The question for TiMoN2 (P6_3/mmc) is at which biaxial strain in the (0001) plane its mean nearest-neighbour distance reaches 2.142 Å, within 0.001 Å. We answer it with PET-OMat-S calculations in UPET. The available settings are -3, -2, -1 and 0 %, and any answer must come from this list.

The search begins at −2 %, with a result of 2.133 Å.

Our current value was too low. Physics helps here: stretching a crystal usually moves its atoms apart. That fixes the side of the next setting, −1 %, and the run there gave 2.142 Å. That meets the target of 2.142 Å within the tolerance, which ends the search after two runs.